A worked example: the maximum zone-centre phonon frequency without LO shift of SrTiO3 (cubic perovskite) as a function of the strain along [001] under uniaxial stress

Suppose we need the maximum zone-centre phonon frequency without LO shift of SrTiO3 (cubic perovskite) to be 552.14 cm⁻¹, to within 3.00 cm⁻¹. At which strain along [001] under uniaxial stress does that happen? Calculations with PBEsol in Quantum ESPRESSO 7.5 can tell us. For this question, the allowed settings are -3, -2, -1 and 0 %. A run at any other setting is not possible.

As a first run, we take 0 %. This gives 534.46 cm⁻¹.

The first run already used a setting at the end of the range, and its value came out too low. That leaves only the settings on one side of it, so the next run uses −2 %. It gives 576.38 cm⁻¹.

Next, we draw a straight line through the last two points. It meets the target near −0.8 %, so we run at −1 %, the closest setting, and get 554.00 cm⁻¹.

We are now within the tolerance, which ends the search after three runs.